Search over pressure for a target band gap of MgO (P6_3/mmc)

For MgO (P6_3/mmc), the question was at which pressure its band gap would equal 3.69 eV, within 0.03 eV. It was answered with LDA calculations run in SIESTA. The calculations could be set up only at the following settings: 0, 4, 8, 12 and 16 GPa.

The first calculation was done at 0 GPa and gave 3.39 eV.

Because the first run had already used an extreme setting and its value was too low, the search could only move in one direction. The next run used 4 GPa, which gave 3.54 eV.

From the last two runs, a linear estimate placed the target near 8.0 GPa. The closest setting that could be used was 8 GPa, where the value was 3.67 eV.

That value was close enough to 3.69 eV, and the search stopped there, having taken three runs.